Finding the share of Cd replaced by Mg that gives ZnCdO2 (P3m1) the wanted transverse speed of sound

The transverse speed of sound of ZnCdO2 (P3m1) depends on the share of Cd replaced by Mg. Target: 3.3 km/s, tolerance 0.1 km/s. Each run is a MACE-MPA-0 calculation in MACE. Runs are possible at 0, 33.3, 66.7 and 100 % only.

At 66.7 %, the first calculation gives 2.7 km/s. The result falls short. A second setting is needed to see the slope. At 0 % we get 2.1 km/s. The result moved away from the target. Next run is on the opposite side: 100 %. It gives 3.2 km/s. That meets the target of 3.3 km/s within the tolerance. No further runs are needed.